Using MACE-MPA-0 in MACE, we calculated the maximum zone-centre phonon frequency without LO shift of one candidate at a time, looking among 8 crystals with the half-Heusler structure that contain nickel for a value of 290.3 cm⁻¹ within 4.0 cm⁻¹.

The mean nearest-neighbour distance of each candidate was already known from earlier calculations and is listed below.

```
candidate,mean nearest-neighbour distance (Å)
NiSiC,2.16
NiCuPt,2.44
NiSnC,2.40
NiPbC,2.49
NiGeC,2.24
NiPtSi,2.40
DyNiSb,2.76
LuNiSb,2.71
```

Earlier data on crystals with the half-Heusler structure that contain nickel showed a larger mean nearest-neighbour distance mostly paired with a lower maximum zone-centre phonon frequency without LO shift. The next candidate was chosen with this in mind.

A first run was made for LuNiSb, giving 181.6 cm⁻¹.

Since the value was below the target, the search moved to a smaller mean nearest-neighbour distance with NiPtSi, at 2.40 Å, which gave 240.9 cm⁻¹.

The last value fell short of the target, so NiGeC, with its smaller mean nearest-neighbour distance of 2.24 Å, was calculated next, giving 246.4 cm⁻¹.

The value lay below the target, so the search moved to a smaller mean nearest-neighbour distance. For NiSiC, with 2.16 Å, the calculation gave 348.8 cm⁻¹.

The search was closed after four runs. Based on what had been computed and on the rule that steered the choice of candidates, a mean nearest-neighbour distance between 2.16 Å and 2.24 Å was expected for the wanted crystal. No untried candidate fell between those bounds. The result nearest to the goal was 246.4 cm⁻¹, obtained for NiGeC.